Screening crystals that contain germanium to match a target band gap

Which of 9 crystals that contain germanium had a band gap of 1.40 eV, within 0.10 eV? To find out, we calculated the band gap of one candidate at a time, using PBE in CP2K. All structures had been relaxed with r2SCAN before we ran the calculations described here. For every candidate, the mean atomic mass was known in advance. It is given in the table below.

| candidate | structure | mean atomic mass (u) |
|---|---|---|
| SiGeSn2O8 | P2/m | 38.84 |
| Zn2SiGeN4 | P2_1 | 35.94 |
| WMoSi2Ge2 | P4mm | 80.20 |
| PdRuGe2 | Pmn2_1 | 88.19 |
| ZrGeO4 | P-4m2 | 37.98 |
| Pd2Pt2Si3Ge | Pm | 94.99 |
| TiGeO4 | P-42_1m | 30.75 |
| TiGeO4 | Cmmm | 30.75 |
| GeO2 | P4_12_12 | 34.88 |

We used a trend seen in earlier results for crystals that contain germanium: those with a higher mean atomic mass mostly had a smaller band gap. This guided which candidate we picked.

The search started with ZrGeO4. The calculation gave 1.07 eV. The last value was too low, so we looked for a lower mean atomic mass. With 30.75 u, TiGeO4 (P-42_1m) fit, and it gave 1.45 eV. This was the crystal we had been looking for, so the search stopped here.